# A search over biaxial strain in the (0001) plane for a chosen in-plane stress of CaMg14Nb (P-6m2)

The aim was to find the biaxial strain in the (0001) plane at which the in-plane stress of CaMg14Nb (P-6m2) reached 1.2 GPa, within 0.1 GPa. This was done with PET-OMat-S calculations in UPET. The calculations were restricted to the settings -1.6, -0.8, +0.8 and +1.6 %, and no other values were accessible.

The search began at -1.6 %, which gave -1.5 GPa. The value so far was too low. Since more stretching needs more tensile stress, the next run used -0.8 %, which gave -0.7 GPa. A linear estimate from the last two runs put the target at about +1.10 %, so the next run was made at the nearest available setting, +0.8 %. It gave 0.7 GPa. Drawing a straight line through the last two results placed the target near +1.37 %. The closest setting available was +1.6 %, and it gave 1.3 GPa. The search was therefore finished, having reached 1.2 GPa within the tolerance.